## Which biaxial strain in the (001) plane brings AlInAs2 (P-4m2) to the wanted maximum zone-centre phonon frequency without LO shift?

At which biaxial strain in the (001) plane does the maximum zone-centre phonon frequency without LO shift of AlInAs2 (P-4m2) come to 347.86 cm⁻¹, within 1.00 cm⁻¹? We run PBEsol calculations in VASP 6.6.1 to find out. At present the workflow accepts just the settings -3.6, -2.4, -1.2 and 0 %.

Our first run uses −1.2 % and returns 352.10 cm⁻¹. This is too high, and one run does not show which way to go, so we make a second run at −3.6 %. It gives 366.94 cm⁻¹.

A linear estimate from the last two runs puts the target near −0.5 %. We run the nearest available setting, 0 %, and get 344.73 cm⁻¹. The search ends without a match. Settings −1.2 % and 0 % are neighbours and enclose 347.86 cm⁻¹, yet both miss the tolerance. Of the two, 0 % gives the closer value, 344.73 cm⁻¹, and a linear estimate places the target near −0.5 %.